Which of 9 crystals of space group R-3c has an electronic permittivity of 5.33, within 0.07? We calculate the electronic permittivity with PBEsol in the unnamed plane-wave code, one candidate at a time.

The table below collects the minimum direct gap of the candidates, taken from earlier calculations.

```
candidate  minimum direct gap (eV)
YGaO3                          4.1
MgCO3                          5.7
SrSnO3                         2.1
ZnCO3                          4.6
Ga2O3                          3.0
CaCO3                          5.2
TeO3                           1.4
YAlO3                          5.1
SrHfO3                         4.1
```

We can narrow the search with a trend seen in earlier results for crystals of space group R-3c: those with a larger minimum direct gap mostly have a lower electronic permittivity. First, we calculate MgCO3. The result is 2.82. The value lies below the target. We therefore choose a crystal with a smaller minimum direct gap, namely TeO3 (1.4 eV), which gives 5.34. This result meets the tolerance, so this crystal is the one we wanted.